Transverse speed of sound among crystals of space group Cm

Which of 11 crystals of space group Cm has a transverse speed of sound of 2.40 km/s, within 0.10 km/s? The transverse speed of sound is calculated for one candidate at a time, with PBEsol in VASP 6.6.1.

Earlier calculations provide the volume per atom. The table shows it for each candidate.

```
candidate   volume per atom (Å³)
BaSrHN                      20.4
AlGa2As2P                   21.9
Mg6SbAs3                    22.2
AlInB3N5                     8.2
AlGaIn2As4                  25.4
Cd4TeSe3                    29.7
ZnGaAgSe3                   23.7
ZrWMoO8                     16.6
Al2PN                       14.7
Mg2ZnCdTe4                  32.2
Cs3RbPd2C4                  27.8
```

We choose by volume per atom. For crystals of space group Cm, a larger volume per atom has mostly gone with a lower transverse speed of sound.

1. Start with ZnGaAgSe3. The result is 1.96 km/s.
2. The result is below the target. We pick a crystal with a smaller volume per atom. This is AlGa2As2P, at 21.9 Å³. It gives 3.18 km/s.
3. The last two results give a straight line. The target lies at a volume per atom of about 23.1 Å³. Of the candidates left, Mg6SbAs3 is closest (22.2 Å³). It gives 2.42 km/s.

So this is the crystal we wanted. It meets 2.40 km/s.